Calculations with PBEsol in VASP 6.6.1 are carried out at several values of the strain along [1-100] under uniaxial stress until the volume per atom of Al2GaAs3 (P3m1) lies within 0.02 Å³ of 22.86 Å³. The available runs are limited to the settings -1.6, -0.8, 0, +0.8 and +1.6 %.

The initial run is made at -1.6 % and gives 22.67 Å³.

The search has so far produced a value that is too low. Because stretching a crystal usually gives it more volume, it proceeds to -0.8 %, where the result is 22.76 Å³.

A linear estimate from the last two results places the target near +0.09 %. The closest setting that can be used is 0 %, which yields 22.85 Å³.

That result lies within the tolerance, and the search is complete.